Sought: one of 9 crystals of space group R-3m that contain arsenic with a formation energy of -0.33 eV/atom, within 0.04 eV/atom. Candidates are calculated one at a time with r2SCAN in the unnamed plane-wave code.

Each candidate is listed with its known mean atomic mass:

| candidate | mean atomic mass (u) |
|---|---|
| Sc2AsSe | 60.95 |
| Cd6As3P | 93.02 |
| GaInAs2 | 83.60 |
| MgIn2As2 | 80.76 |
| BaCu4As2 | 77.34 |
| KAsO2 | 36.50 |
| MgAl2As2 | 45.62 |
| KCd4As3 | 89.19 |
| MgGa2As2 | 62.72 |

Among crystals of space group R-3m that contain arsenic, those with a higher mean atomic mass have mostly had a higher formation energy in earlier results, and the search uses this. First candidate: MgAl2As2. Its formation energy comes out as -0.48 eV/atom. The value falls short of the target, so the next candidate has a higher mean atomic mass. Sc2AsSe, at 60.95 u, gives -1.78 eV/atom. The rule of thumb fails for Sc2AsSe, whose result lies further from the target. The mean atomic mass is not the only factor. Being too low, the last result points to a higher mean atomic mass. KCd4As3, with 89.19 u, is calculated next and gives -0.36 eV/atom. This is within the tolerance, and the search stops at this crystal after three runs.